Screening crystals of space group P-3m1 that contain sulfur for a target minimum direct gap

This search covers 13 crystals of space group P-3m1 that contain sulfur. It seeks a minimum direct gap of 1.39 eV (tolerance 0.05 eV) and calculates it with LDA in GPAW for one candidate at a time.

Candidates and their mean nearest-neighbour distance, known from earlier calculations:

```
candidate  mean nearest-neighbour distance (Å)
Sc2Zn2S5                                  2.46
MoSeS                                     2.42
WSeS                                      2.43
HfSeS                                     2.55
Hf3Se2S4                                  2.54
SnSeS                                     2.61
WTeS                                      2.50
Al2SeS                                    2.37
Mg2SnS3                                   2.63
ZrSnS4                                    2.54
Zn2Al2S5                                  2.39
BeS                                       2.07
ZrHfS4                                    2.52
```

Guide for crystals of space group P-3m1 that contain sulfur, from earlier results: a larger mean nearest-neighbour distance mostly comes with a smaller minimum direct gap.

First: BeS, with a minimum direct gap of 4.60 eV. Too high. Next comes HfSeS, with a larger mean nearest-neighbour distance of 2.55 Å, giving 1.35 eV. This is the crystal the search was for, and no further candidate is checked.